## Screening crystals of space group C2 for a given formation energy

The task is to find, among 13 crystals of space group C2, a crystal whose formation energy is −1.04 eV/atom within 0.10 eV/atom. Calculations with r2SCAN in GPAW 26.7.0 treat one candidate after another. Previous calculations supply the following values of volume per atom:

```
candidate,volume per atom (Å³)
Ge7Sn5,24.99
Ti2GeO6,16.25
Ta3NbN4,10.80
Li2Ga2TeS3,22.34
Si2GeO6,12.92
AlIn3As2P2,25.53
CaAlInTe2S2,31.12
Zr2Si3Ge,16.95
Cd2Cu3AgGe2Te8,29.36
LuYSi2O7,12.84
ZrHfTi2Si6Ge2,15.65
MgZnFe2F10,12.33
Ga3In5Te8,31.69
```

The choice of candidate follows a pattern seen earlier for crystals of space group C2. Where the volume per atom is larger, the formation energy is mostly higher as well.

Starting with Ti2GeO6, we obtain a formation energy of −2.68 eV/atom. This is too low, so a crystal with a larger volume per atom is next: AlIn3As2P2, with 25.53 Å³. It gives −0.46 eV/atom. Based on a straight line through the last two values, the target lies at a volume per atom of approximately 23.11 Å³. The closest candidate not yet calculated is Li2Ga2TeS3, at 22.34 Å³, and its result is −1.07 eV/atom. This result lies within the tolerance, which identifies the crystal being searched for.